Among 12 crystals that contain sodium, one is sought whose mean nearest-neighbour distance is 2.5484 Å, within 0.0600 Å. Each candidate is calculated in turn, using PBE in VASP.

The table below lists the mean atomic mass of each candidate. These values are already known.

```
candidate   structure  mean atomic mass (u)
Na5Ag3O4       I4/mmm                    42
NaLiS2       P6_3/mmc                    24
NaCrS2           R-3m                    35
Na6AsPSe8         P-4                    55
Na2CdSe2O6       R-3m                    37
Na6TeSCl2          C2                    37
NaVP2S7            C2                    33
Na2In3Sn3        Pmmm                    93
Na2YTe2F         Cmmm                    68
NaLiAl2Se4     P4/mmm                    50
NaTl         I4_1/amd                   114
NaAlH4         I4_1/a                     9
```

Earlier work on crystals that contain sodium gives a rule. A higher mean atomic mass mostly means a larger mean nearest-neighbour distance. The search follows this rule. First, NaAlH4 is calculated. The result is 1.7677 Å. This is too low. So the next candidate should have a higher mean atomic mass. It is Na6AsPSe8, with a mean atomic mass of 55 u. It gives 2.5706 Å. This crystal fits. Two runs were made in all.